This search concerns BeSe (zinc blende): which strain along [111] under uniaxial stress gives a uniaxial stress of −1.5 GPa, within 0.3 GPa? Each run is a GFN1-xTB calculation in tblite 0.8.0. The settings available for the runs are -1.5, -0.75, +0.75 and +1.5 %, and no others.

We start at −1.5 % and get −3.0 GPa.

The current value is too low. From physics, more stretching needs more tensile stress. That points us to −0.75 %, and the run gives −1.5 GPa.

This meets the target of −1.5 GPa within the tolerance. The search is complete.